# Effect of biaxial strain in the (001) plane on the density of CaClF (P4/nmm)

At which biaxial strain in the (001) plane does the density of CaClF (P4/nmm) reach 3.163 g/cm³, within 0.005 g/cm³? Calculations with PBEsol in VASP answer this. Values are available at -3, -1.5, 0, +1.5 and +3 %. Other settings have no entries.

We start at 0 %. This gives 3.135 g/cm³. Because stretching a crystal usually lowers its density, a value that is too low calls for a move to -1.5 %. The run with -1.5 % gives 3.163 g/cm³. This is within the tolerance. The search ends here.